### Selection of a crystal with a target mean nearest-neighbour distance from crystals of four elements

Among 10 crystals of four elements, a crystal is sought whose mean nearest-neighbour distance equals 2.555 Å to within 0.020 Å. Candidates are calculated one after the other with PBEsol in VASP.

For all candidates, the mean atomic mass is available beforehand. The values are as follows.

```
candidate     structure  mean atomic mass (u)
ScTaGeO           P-6m2                 78.63
TiAlCuW           F-43m                 80.56
CoRuSi2Ge2         R-3m                 60.24
Hf3Co2RuB3         Amm2                 87.43
La2Zn3Ni4Ge3     P6/mmm                 77.22
MgHgAsBr           P3m1                 94.93
CaZnSeS             R3m                 54.12
Zn3Si2GeN6         C2/m                 34.08
MgCu2SeS2          P3m1                 49.08
Ga4In3TlC6           Pm                 64.27
```

Earlier results for crystals of four elements show that those with a higher mean atomic mass mostly have a larger mean nearest-neighbour distance. This guides the choice of candidates. The search begins with CaZnSeS, which gives 2.444 Å. As the value falls short of the target, the next candidate is chosen with a higher mean atomic mass. This is Ga4In3TlC6 (64.27 u), which yields 2.046 Å. The result for Ga4In3TlC6 moved away from the target, contrary to the rule of thumb, so the mean atomic mass is evidently not the only factor. The search continues. Since the value is too low, a candidate with a higher mean atomic mass follows, namely MgHgAsBr with 94.93 u. The calculation gives 2.565 Å. This identifies the crystal sought, after three runs.